Pressure needed for a given mean nearest-neighbour distance in MgSiAs2 (I-42d)

At which pressure does the mean nearest-neighbour distance of MgSiAs2 (I-42d) reach 2.4104 Å, within 0.0010 Å? Calculations with PBEsol in the unnamed plane-wave code answer this. Calculations can be done for 0, 0.5, 1 and 2 GPa and for no other setting.

The search begins with a run at 2 GPa, which gives 2.3990 Å.
The current value is too low. The next setting follows from physics, because pressure usually brings the atoms closer together. We choose 0.5 GPa. It yields 2.4155 Å.
Drawing a straight line through the last two results gives about 0.96 GPa. The nearest setting we can use is 1 GPa. There the value is 2.4099 Å.
The tolerance is met, so the search ends. It took three runs in total.